# Search over strain along [100] under uniaxial stress for a set uniaxial stress in Ti3Al5 (Pmmm)

For Ti3Al5 (Pmmm), the question is which strain along [100] under uniaxial stress gives a uniaxial stress of 3.25 GPa, to within 0.30 GPa. It is answered with PBEsol calculations in VASP. The available settings are limited to -2, -1, +1 and +2 %.

First run: −2.91 GPa at −2 %. The value so far is too low. Since more stretching needs more tensile stress, the next setting is +1 %, which gives 1.59 GPa. A straight line through the last two runs reaches the target at about +2.1 %. The nearest available setting is +2 %, which gives 3.15 GPa. That is close enough to 3.25 GPa, and the search finishes here.